Worked example: the biaxial strain in its plane at which In2SeS (single layer) reaches a given maximum zone-centre phonon frequency without LO shift

We wish to know the biaxial strain in its plane at which the maximum zone-centre phonon frequency without LO shift of In2SeS (single layer) comes to 257 cm⁻¹, give or take 1 cm⁻¹. Calculations with PBEsol, carried out in VASP 6.6.1, will settle the question. Only the settings -1.2, 0, +1.2 and +2.4 % can be computed. Intermediate values are not available.

A first calculation at 0 % yields 274 cm⁻¹. Too high so far. To learn which way the value moves, we add a run at -1.2 %, which yields 282 cm⁻¹. The straight line through the last pair of points crosses the target at about +2.5 %, so the next run is at +2.4 %, the nearest setting. It yields 257 cm⁻¹. This meets the target of 257 cm⁻¹ within the tolerance, and the search ends after three runs.